It is to be determined at which biaxial strain in the (001) plane the volume per atom of MoSiGe (P4/mmm) is 14.481 Å³, with a tolerance of 0.030 Å³. PBE calculations in VASP are used for this. Runs are possible at -0.75, 0, +0.75 and +1.5 % and at no other settings.

A first run was made at -0.75 %, giving 14.307 Å³. It is known that stretching a crystal usually gives it more volume. As the current value is too low, +0.75 % is chosen for the next run, and a value of 14.648 Å³ is obtained. A linear estimate from the last two runs places the target near +0.02 %. The closest available setting is 0 %, where 14.476 Å³ was obtained. The result lies within the tolerance of the target, and no further runs are made. In total, three runs were required.